Search over biaxial strain in the (001) plane for a set Fermi velocity in Ta (bcc)

The aim is to find the biaxial strain in the (001) plane at which the Fermi velocity of Ta (bcc) reaches 5.786 ×10⁵ m/s, to within 0.020 ×10⁵ m/s. Calculations with PBE in VASP are used for this. No settings other than 0, +1, +2 and +3 % are available for calculation.

A first run at +3 % yields 5.375 ×10⁵ m/s. The search began at one end of the range, where the value came out too low. Moving to the only side left, +2 % gives 5.638 ×10⁵ m/s. A straight line through the last two runs reaches the target at about +1.4 %. The nearest available setting is +1 %, which gives 5.785 ×10⁵ m/s. The result is close enough to the target, and no further runs are needed.